This section determines the thickness of a film with (10-10) faces at which the minimum direct gap of AlP (wurtzite) reaches 1.880 eV, within 0.007 eV. The answer is obtained from AM05 calculations in Quantum ESPRESSO. Before these calculations, all structures were relaxed with PBE. The available runs are restricted to the settings 6.7, 10.1, 13.5 and 16.8 Å.

The initial run is made at 6.7 Å and gives 2.063 eV. Because the initial run was made at the extreme setting and its value was too high, the search could continue in one direction only. At 10.1 Å the value is 1.876 eV. The value is within the tolerance of the target, so the search stops here, after two runs in total.